The task is to find the share of Te replaced by Se at which NaSbTe2 (R-3m) has a lattice parameter a of 7.021 Å, within 0.020 Å, using LDA in GPAW 26.7.0. The choice is limited to 0, 25, 50, 75 and 100 %, since runs are possible only there.

A first run at 0 % yields 7.458 Å.
At the first setting, which lies at one end of those available, the value is too high. It follows that the next candidate is 50 %. This run gives 7.232 Å.
By a straight line through the last two points the target lies at about 97 %. The run at 100 %, nearest to it, gives 7.008 Å.
This meets the target of 7.021 Å within the tolerance after three runs.